Here we search among crystals. There are 12 films with (100) faces to choose from. We want an ionisation energy of 4.769 eV (within 0.100 eV). Each calculation uses VASP 6.6.1 with LDA and covers one candidate. The structures used here were not relaxed with the same method. They had been relaxed with HSE06 first. We already know the band gap of every candidate from earlier calculations. Here they are.

<table>
<tr><th>candidate</th><th>crystal structure</th><th>film</th><th>band gap (eV)</th></tr>
<tr><td>Ag2SiSe3(100)</td><td>Cmc2_1</td><td>6.0 Å</td><td>1.33</td></tr>
<tr><td>K2S3(100)</td><td>Cmc2_1</td><td>14.3 Å</td><td>1.28</td></tr>
<tr><td>HfO2(100)</td><td>P2_1/c</td><td>10.0 Å</td><td>3.59</td></tr>
<tr><td>Ag3AsS4(100)</td><td>Pmn2_1</td><td>3.9 Å</td><td>1.42</td></tr>
<tr><td>SrO2(100)</td><td>Cmcm</td><td>12.9 Å</td><td>2.36</td></tr>
<tr><td>Zn4BeTe2Se3(100)</td><td>Imm2</td><td>8.1 Å</td><td>1.56</td></tr>
<tr><td>AlCu2BS4(100)</td><td>I-4</td><td>7.6 Å</td><td>1.15</td></tr>
<tr><td>SrAlGaSe4(100)</td><td>P4/nbm</td><td>7.7 Å</td><td>2.34</td></tr>
<tr><td>ZnGeO3(100)</td><td>Pnma</td><td>10.1 Å</td><td>1.65</td></tr>
<tr><td>LaZnPO(100)</td><td>P4/nmm</td><td>12.0 Å</td><td>1.03</td></tr>
<tr><td>Cu2SiS3(100)</td><td>Cmc2_1</td><td>5.4 Å</td><td>1.54</td></tr>
<tr><td>Al2AsP(100)</td><td>Pmn2_1</td><td>9.8 Å</td><td>1.66</td></tr>
</table>

For films with (100) faces, past results show a trend. When the band gap is larger, the ionisation energy is mostly higher as well. We let this guide the search.

We begin with Al2AsP(100). Its calculated ionisation energy is 5.768 eV. Too high, so the next pick has a smaller band gap. That is LaZnPO(100), at 1.03 eV, and it comes out at 4.048 eV. Draw a straight line through the last two results. It puts the target at a band gap of about 1.29 eV. Of the candidates left, K2S3(100) comes nearest, at 1.28 eV. It gives 4.814 eV. So this is the crystal that matches the target of 4.769 eV. The search ends.